This search covers 9 crystals of space group P4/nmm. It seeks a Young's modulus of 236.9 GPa (tolerance 8.0 GPa) and calculates it with HSE06 in the unnamed plane-wave code for one candidate at a time. Candidates and their mean nearest-neighbour distance, known from earlier calculations:

\begin{tabular}{lr}
\hline
candidate & mean nearest-neighbour distance (Å) \\
\hline
ZrCoGe2 & 2.5357 \\
ScHfSn & 3.0072 \\
TaNbN & 2.2241 \\
ZrTiAg & 2.8508 \\
TaPd & 2.6864 \\
ZrNiGe2 & 2.5650 \\
ZrTiCu & 2.7244 \\
TaCrN & 2.1036 \\
TaNbAl6 & 2.7090 \\
\hline
\end{tabular}

The choice is guided by earlier results for crystals of space group P4/nmm: where the mean nearest-neighbour distance is larger, the Young's modulus is mostly lower.

ScHfSn is run first and yields 105.3 GPa.

Below the target. A smaller mean nearest-neighbour distance is tried with ZrTiCu (2.7244 Å), which gives 128.0 GPa.

To bring the value up, ZrCoGe2 follows, whose mean nearest-neighbour distance of 2.5357 Å is smaller. Result: 232.1 GPa.

That matches the target of 236.9 GPa, so this is the crystal sought. The search ends after three runs.